Which of the crystals that contain hafnium has the wanted density

Among 10 crystals that contain hafnium, which has a density of 17.5 g/cm³? We accept a deviation of 0.3 g/cm³. The density comes from PBEsol calculations in Quantum ESPRESSO, one candidate at a time.

As a guide, here is the known mean atomic mass of every candidate.

| candidate | structure | mean atomic mass (u) |
|---|---|---|
| Y4Zr3HfO14 | R-3m | 46.90 |
| Hf2TaC2N | P-3m1 | 95.99 |
| HfNbAlC | P3m1 | 77.60 |
| HfPt | P4/mmm | 186.79 |
| HfTiSi2O8 | Immm | 34.21 |
| HfCdO3 | Cm | 67.78 |
| ZrHf2Ti2N5 | Imm2 | 61.40 |
| HfTaNbRu3 | P4mm | 125.93 |
| MgHfO3 | R32 | 50.16 |
| HfAl3 | I4/mmm | 64.86 |

Earlier results for crystals that contain hafnium link the two properties: a higher mean atomic mass usually means a higher density. We use this to choose. The first calculation, for HfTaNbRu3, gives a density of 13.2 g/cm³. The value is too low. Next comes HfPt, whose mean atomic mass is higher, at 186.79 u. It gives 17.6 g/cm³. So this crystal is the one. The search took two runs.